### Locating a prescribed longitudinal speed of sound within crystals of space group Pmmm

The aim is to find, among 15 crystals of space group Pmmm, one with a longitudinal speed of sound of 10.9 km/s, within 0.2 km/s. Candidates are calculated one after the other with PET-OMAD-S in UPET.

Previous calculations provide the following mean nearest-neighbour distance for the candidates.

| candidate | mean nearest-neighbour distance (Å) |
|---|---|
| MgTiB4 | 1.9676 |
| Sn3Pb3Te5S | 3.0996 |
| TiTaCu2 | 2.6696 |
| Al2AsP | 2.5215 |
| HfWSiC | 2.3906 |
| Ti7TaSi8 | 2.5971 |
| LiLaGeP2 | 2.5983 |
| SrCaSbI | 3.1608 |
| ZrTaSi2 | 2.6468 |
| Nb3Al5 | 2.7288 |
| ZrTiSi2 | 2.7000 |
| Ta3Al5 | 2.7336 |
| HfTiB4 | 1.9766 |
| Ti3NbSi2Ge2 | 2.5976 |
| Ti2NbVSi4 | 2.5343 |

Earlier results for crystals of space group Pmmm show that those with a larger mean nearest-neighbour distance mostly have a lower longitudinal speed of sound. This guides the choice of candidates.

Run 1: HfTiB4, with a longitudinal speed of sound of 8.1 km/s. The value is too low. The candidate MgTiB4 has a smaller mean nearest-neighbour distance, 1.9676 Å, and its result is 10.8 km/s. This matches 10.9 km/s within the tolerance. The search ends here.